This search uses PBE in the unnamed code to find the share of N replaced by Si at which YSc2In2N5 (Immm) reaches a lattice parameter b of 4.798 Å within 0.020 Å. The calculations can only be run at the following settings: 0, 4, 10 and 20 %.

At 20 %, the starting point, the calculation yields 5.696 Å. We started at the edge of the range of settings. That result was too high, which left only the settings on one side as candidates. Of these, 10 % came next, with a result of 4.849 Å. We moved in the right direction but stopped short of the target. Going on to 4 % gives 4.758 Å. The search ends without a setting that meets the target. The target of 4.798 Å lies between the results for 4 % and 10 %, which are neighbouring settings, but neither result is within the tolerance. The closer of the two is 4 %, with 4.758 Å. A straight line between the two results reaches the target at about 6.6 %.